Using r2SCAN+D3(BJ) in VASP, runs on SF6 (Im-3m) are made at several values of pressure until the mean nearest-neighbour distance comes to 1.5704 Å, within 0.0008 Å. No settings other than 0, 2, 4, 6 and 8 GPa could be computed in this series.

The initial run at 6 GPa returned 1.5653 Å.

It is known that pressure usually brings the atoms closer together. As the present value is too low, the search moved to 2 GPa, which gave 1.5727 Å.

A straight line through the last two runs reaches the target at about 3.2 GPa. The nearest available setting, 4 GPa, gave 1.5688 Å.

The target of 1.5704 Å is bracketed by the results for 2 GPa and 4 GPa, which are neighbours among the available settings. Both miss the tolerance, so no setting is accepted. The result for 4 GPa is the closest, at 1.5688 Å. By linear interpolation the target would be reached at about 3.2 GPa.